Question: which of 12 films with (11-20) faces that contain tellurium has an electron affinity of 4.94 eV, within 0.05 eV? The electron affinity is calculated with PBEsol in Quantum ESPRESSO 7.5, one candidate at a time.

Known band gaps of the candidates, from earlier calculations:

```
candidate           crystal structure                    film  band gap (eV)
Zn4CdTe2Se3(11-20)                R3m                   8.3 Å           1.64
AlCuTe2(11-20)                   P3m1                   6.4 Å           0.22
Cd4HgTe5(11-20)                   R3m                   9.2 Å           1.20
Ge5Te2Se2S(11-20)                 R3m                   8.0 Å           0.57
MgCdTeS(11-20)                   P3m1                   4.3 Å           2.65
K4TeSe(11-20)                    R-3m                   8.3 Å           1.72
SrGeTeO6(11-20)                  P312                   5.1 Å           1.98
Zn2TeSe(11-20)                   P3m1                   4.1 Å           2.73
Zn2Cd2Te3Se(11-20)                  –  9 Å, Se at the surface           1.44
Cd3TeSe2(11-20)                  P3m1                   6.6 Å           1.42
CdPbTe2(11-20)                   R-3m                   8.8 Å           0.50
Mg3Te2S(11-20)                   P3m1                   6.5 Å           2.34
```

Earlier results for films with (11-20) faces that contain tellurium show that those with a larger band gap mostly have a smaller electron affinity. This guides the choice.

Starting with Zn2Cd2Te3Se(11-20), the calculation gives 3.95 eV. Too low, so next a crystal with a smaller band gap: AlCuTe2(11-20), at 0.22 eV. It gives 4.91 eV. This matches the target of 4.94 eV, so this crystal is the one sought. The search ends after two runs.